Searching crystals that contain hydrogen for a target density

The target is a density of 3.3 g/cm³, within 0.2 g/cm³. There are 11 crystals that contain hydrogen to choose from. Candidates are calculated one by one, using r2SCAN in GPAW 26.7.0.

The table lists the mean atomic mass of each candidate. These values are already known.

| candidate | mean atomic mass (u) |
|---|---|
| ZnAuH2 (P4/mmm) | 66.09 |
| Rb3NaH4 (Pmmm) | 35.43 |
| Cs2NaAlH6 (Fm-3m) | 32.18 |
| LuH2 (fluorite) | 59.00 |
| Ca2HgH6 (I4/mmm) | 31.87 |
| ZnCuH2 (P4/mmm) | 32.74 |
| MgH2 (Pa-3) | 8.77 |
| YH2 (fluorite) | 30.31 |
| Mg2FeH6 (Fm-3m) | 12.28 |
| Ca2CdH6 (I4/mmm) | 22.07 |
| BaHF (half-Heusler) | 52.45 |

Among crystals that contain hydrogen, a higher mean atomic mass mostly goes with a higher density. Earlier results show this. We use it to pick the next candidate. First comes Mg2FeH6. Its result is 2.9 g/cm³. The result is below the target. A crystal with a higher mean atomic mass is needed. Ca2CdH6 has a mean atomic mass of 22.07 u, and it gives 3.2 g/cm³. This crystal meets the target of 3.3 g/cm³. The search is complete.